Locating the strain along [0001] under uniaxial stress at which Au3Pt4 (R3m) attains a given density

For Au3Pt4 (R3m), the question is which strain along [0001] under uniaxial stress brings the density to 19.66 g/cm³, within 0.01 g/cm³. This is answered by calculations with PET-OMat-S in UPET. Runs are limited to 0, +1, +2 and +3 %, and no intermediate settings are available.

A first calculation is made at +3 % and gives 19.52 g/cm³. So far the value is too low. It is known that stretching a crystal usually lowers its density. The search therefore moves to +1 %, which gives 19.66 g/cm³. The target value is thus reached within the tolerance, and the search ends at this point.